At which strain along [100] under uniaxial stress does the minimum direct gap of YbH2 (Pnma) reach 5.04 eV, within 0.01 eV? We answer this with HSE06 calculations in VASP. The geometries used here were relaxed with PBEsol in a separate step. Runs are only possible at the settings -2, -1, 0, +1 and +2 %.

A first run at +1 % yields 5.07 eV.
Too high, but one run alone gives no direction. A second run at −1 % gives 5.00 eV.
A straight line through the last two runs reaches the target at about +0.1 %. The nearest available setting is 0 %, which gives 5.04 eV.
That is close enough to the target of 5.04 eV, and no further runs are needed.